**Adjustment of pressure toward a set basal-plane lattice thermal conductivity at 300 K for HfSiC2 (P3m1)**

The aim was to find the pressure at which the basal-plane lattice thermal conductivity at 300 K of HfSiC2 (P3m1) reached 45.37 W/(m K), within 0.20 W/(m K). Calculations with PBEsol in VASP 6.6.1 were used. Runs were possible only at 0, 2, 4 and 6 GPa.

Run 1 was made at 0 GPa and gave 49.49 W/(m K). An initial value above the target, obtained at the limit of the range, left settings on only one side to try. Next was 2 GPa: 48.59 W/(m K). The direction was right, the step too small. The next run, at 4 GPa, gave 47.13 W/(m K). The last two results, joined by a straight line, pointed to about 6.4 GPa. The nearest setting was 6 GPa, which gave 45.36 W/(m K). The tolerance was met at this point, and the search for 45.37 W/(m K) was complete.

The runs were carried out in the following order.

| pressure (GPa) | basal-plane lattice thermal conductivity at 300 K (W/(m K)) |
|---|---|
| 0 | 49.49 |
| 2 | 48.59 |
| 4 | 47.13 |
| 6 | 45.36 |